Which of 11 crystals that contain hafnium has a maximum zone-centre phonon frequency without LO shift of 553.8 cm⁻¹, within 20.0 cm⁻¹? To answer this, the maximum zone-centre phonon frequency without LO shift was calculated for one candidate at a time with PET-MAD-S 1.6 in UPET.

For reference, the table below lists the mean nearest-neighbour distance of all candidates, taken from earlier calculations.

| candidate | mean nearest-neighbour distance (Å) |
|---|---|
| HfZnAu2S4 (I-42m) | 2.3885 |
| SrHfSb6 (Cm) | 2.9445 |
| Hf4CuAg (C2/m) | 2.8713 |
| HfTi2N3 (P-3m1) | 2.1594 |
| Hf3MoC4 (R-3m) | 2.2630 |
| HfTi2NbSi4 (Pmm2) | 2.5969 |
| HfGeO4 (Cmmm) | 1.9267 |
| Hf2TiC2N (I4mm) | 2.2165 |
| HfV4C3 (P6_3/mmc) | 2.1451 |
| HfTiVN3 (P3m1) | 2.1316 |
| HfTi2NbN4 (P4mm) | 2.1157 |

Since, for crystals that contain hafnium, a larger mean nearest-neighbour distance has mostly been found together with a lower maximum zone-centre phonon frequency without LO shift, this trend served as a guide for the choice.

For HfTi2NbN4, the first candidate, the result is 599.6 cm⁻¹. Too high. A crystal with a larger mean nearest-neighbour distance is chosen, HfTi2N3 (2.1594 Å), and gives 557.5 cm⁻¹. Hence this crystal is the one being looked for, and no further candidates need to be examined.